### Screening crystals of two elements for a prescribed maximum zone-centre phonon frequency without LO shift

Calculations with CHGNet 0.3.0 in the chgnet package are used to search 14 crystals of two elements for one with a maximum zone-centre phonon frequency without LO shift of 117 cm⁻¹, within 20 cm⁻¹. Only one candidate is calculated at a time. The table below lists the volume per atom of the candidates, taken from earlier calculations.

| candidate | volume per atom (Å³) |
|---|---|
| InC (P6_3/mmc) | 16.4 |
| In2Se3 (Imm2) | 31.3 |
| CoSi2 (fluorite) | 12.9 |
| Ni3Pt (Cu3Au type) | 12.1 |
| AuSn (NiAs type) | 24.0 |
| NbS (NiAs type) | 15.8 |
| Si7Ge (R3) | 19.4 |
| SiC (NiAs type) | 8.4 |
| CoSn (NiAs type) | 16.9 |
| NaH (rock salt) | 14.0 |
| FeTe (rock salt) | 18.9 |
| NaCl (rock salt) | 23.1 |
| NbN (WC type) | 11.1 |
| ZrRu (CsCl type) | 17.6 |

For crystals of two elements, earlier results indicate that the maximum zone-centre phonon frequency without LO shift is mostly lower where the volume per atom is larger. This trend is used in choosing the next candidate.

The search is begun with CoSi2, for which 177 cm⁻¹ is obtained. This is too high, so a crystal with a larger volume per atom is taken next: NbS, whose volume per atom is 15.8 Å³. It gives 261 cm⁻¹. For NbS, the value departs from the target instead of approaching it, which shows that the volume per atom is not the only factor. The search goes on. As the result is too high, Si7Ge is taken next, its volume per atom of 19.4 Å³ being larger. The calculation gives 355 cm⁻¹. The outcome for Si7Ge moves away from the target, so the volume per atom is seen to be an imperfect guide. The search is continued with the remaining candidates. Since the result exceeds the target, the next candidate should have a larger volume per atom. AuSn is chosen (24.0 Å³), and 87 cm⁻¹ is obtained. A straight line through the last two results puts the target at a volume per atom of about 23.5 Å³. Of the remaining candidates, NaCl comes nearest (23.1 Å³), and it gives 108 cm⁻¹. Since the target of 117 cm⁻¹ is met within the tolerance, this crystal is taken as the answer.